This search looks for the share of Be replaced by Zn that brings the mean nearest-neighbour distance of BeCu (CsCl type) to 2.31 Å, with a tolerance of 0.01 Å, using PBEsol calculations run in VASP. We were able to run the calculations at 0, 33.3, 66.7 and 100 %, and at no other settings.

We begin at 66.7 %, which yields 2.42 Å.
This is too high, and a single run does not show which way to go. A second run at 100 % gives 2.52 Å.
Based on a linear estimate through the last two runs, the target should lie at about 30 %. At 33.3 %, the nearest available setting, the result is 2.34 Å.
That moved in the right direction, though not far enough. Continuing to 0 % gives 2.31 Å.
The search is therefore complete after four runs.